Here is a search problem. For CaV2O6 (C2/m), at which thickness of a film with (110) faces does the surface energy come to 0.37 J/m² within 0.01 J/m²? The runs use PBE in Quantum ESPRESSO 7.5. For this exercise, a calculation can be done at 3.5, 6.9, 10.4 and 13.8 Å, but not in between or beyond these values.

Run one is at 10.4 Å and yields 0.42 J/m². That is too high. From one run we cannot tell which way to go, so we try 6.9 Å next. It gives 0.37 J/m². The result falls within the tolerance, so the search is finished after two runs.